Target: mean nearest-neighbour distance of PbTiO3 (P4mm) equal to 2.013 Å, within 0.001 Å. The pressure needed is found from r2SCAN calculations in VASP 6.6.1. Calculations can be carried out at 0, 4, 8 and 12 GPa and at no other settings.

Starting at 0 GPa, a value of 1.992 Å is found. Since the first run, at the outermost setting, came out too low, the search is confined to the settings on one side of it. The next run, at 8 GPa, gave 2.015 Å. The target lies between the results at 0 GPa and 8 GPa, so 4 GPa is taken next. It gives 2.009 Å. The search ends without a match. 4 GPa and 8 GPa are adjacent settings whose results bracket the target of 2.013 Å, yet both fall outside the tolerance. 8 GPa comes closest, at 2.015 Å. Linear interpolation between them gives about 6.7 GPa for the target.

All runs described above are listed below in the order in which they were carried out.

```
pressure (GPa)  mean nearest-neighbour distance (Å)
0                                             1.992
8                                             2.015
4                                             2.009
```